This search goes through 9 crystals of four elements one at a time, calculating the formation energy with MACE-MPA-0 in MACE, until one reaches -1.69 eV/atom within 0.07 eV/atom. From earlier calculations, the candidates have the following mean nearest-neighbour distances:

| candidate | structure | mean nearest-neighbour distance (Å) |
|---|---|---|
| Al3In2As4P | Cm | 2.47 |
| Al2GaIn3Sb6 | P31m | 2.73 |
| Zr2Hf3CN4 | Immm | 2.27 |
| Al4AsPSe3 | P-6m2 | 2.55 |
| KLiTa2O6 | R3 | 2.03 |
| NiPtIr2Si4 | Pm | 2.39 |
| GeSnPb3C3 | Pmm2 | 2.33 |
| TaCd2BiO6 | R-3 | 2.09 |
| Hf2TiNbSe8 | Cmm2 | 2.55 |

Among earlier results for crystals of four elements, those with a larger mean nearest-neighbour distance mostly have a higher formation energy, which guides the choice here.

The search starts with Hf2TiNbSe8, giving -0.98 eV/atom. Too high. A smaller mean nearest-neighbour distance should help, so NiPtIr2Si4 (2.39 Å) comes next, giving -0.65 eV/atom. The result for NiPtIr2Si4 moved away from the target, against the rule of thumb, so the mean nearest-neighbour distance is not all that counts. The search continues. Since the value exceeds the target, the search moves to a smaller mean nearest-neighbour distance and takes Zr2Hf3CN4 (2.27 Å). Its result is -1.66 eV/atom. This meets the target of -1.69 eV/atom, so it is the crystal in question.